Searching crystals of space group I4/mcm for a target refractive index at 589 nm with excitons

Calculations with HSE06+BSE in VASP, made for one candidate at a time, are to find which of 8 crystals of space group I4/mcm has a refractive index at 589 nm with excitons of 2.244, within 0.020. Relaxation of the crystal structures had been done with HSE06 before the present calculations. For all candidates, the mean atomic mass is known beforehand. It is listed below.

| candidate | mean atomic mass (u) |
|---|---|
| SrHfO3 | 62.82 |
| SrSnO3 | 50.87 |
| SrZrO3 | 45.37 |
| TiZnO3 | 32.25 |
| CaTiO3 | 27.19 |
| CaZrO3 | 35.86 |
| CdTiO3 | 41.65 |
| SrTiO3 | 36.70 |

The choice of candidates rests on earlier results for crystals of space group I4/mcm: in these, a higher mean atomic mass usually comes with a lower refractive index at 589 nm with excitons.

1. First, TiZnO3 is calculated. Its refractive index at 589 nm with excitons comes out as 2.673.
2. The result is too high. The next candidate therefore has a higher mean atomic mass: SrSnO3, at 50.87 u, which gives 2.040.
3. A straight line through the last two results puts the target at a mean atomic mass of about 44.87 u. Among the crystals left, SrZrO3 comes nearest, with 45.37 u, and it gives 2.182.
4. A linear estimate from the last two results places the target near a mean atomic mass of 42.97 u. The closest remaining candidate is CdTiO3, at 41.65 u, which yields 2.668.

Across four runs, the search narrowed the mean atomic mass of the wanted crystal to the interval from 41.65 u to 45.37 u, as the results and the guiding rule require. The candidate list holds no untried crystal in that interval, and the search ends without a result. The closest value obtained was that of SrZrO3, 2.182.